Wanted is the strain along [110] under uniaxial stress at which the density of GaCo (CsCl type) comes to 9.312 g/cm³, give or take 0.004 g/cm³. The answer comes from calculations with AM05 in SIESTA 5.4.2. Runs are possible only at -3.6, -2.4, -1.2 and 0 %.

The search begins at 0 %, which gives 9.276 g/cm³. So far the value is too low. It is known that stretching a crystal usually lowers its density. This points to -2.4 % as the next setting. The result is 9.334 g/cm³. The linear estimate from the last two runs is about -1.5 %. The next run uses the nearest available setting, -1.2 %, and gives 9.310 g/cm³. This matches the target of 9.312 g/cm³ within the tolerance. The search stops here.